### Si4SnC5 (P3m1): finding the strain along [1-100] under uniaxial stress for a given volume per atom

Question: at which strain along [1-100] under uniaxial stress does the volume per atom of Si4SnC5 (P3m1) reach 11.66 Å³, within 0.01 Å³? Calculations with SevenNet-l3i5 in SevenNet answer it. The set of possible settings is fixed. It consists of 0, +1, +2 and +3 %.

A first calculation at 0 % yields 11.60 Å³.

Because stretching a crystal usually gives it more volume and the current value is too low, the next setting to try is +1 %. This yields 11.66 Å³.

That meets the tolerance, and the search stops after two runs.